The question here is at which biaxial strain in the (0001) plane the volume per atom of Al6SbAs5 (P3m1) reaches 23.765 Å³, within 0.030 Å³. We answer it with PET-MAD-S 1.6 calculations in UPET. Runs can only be done at the following settings: -0.5, 0, +0.5 and +1 %.

The first run, at 0 %, gives 23.957 Å³. We know that stretching a crystal usually gives it more volume. With the current value too high, that points toward −0.5 %, which comes out at 23.769 Å³. That meets the target: at −0.5 % we get 23.769 Å³, close enough to 23.765 Å³. It took two runs in total.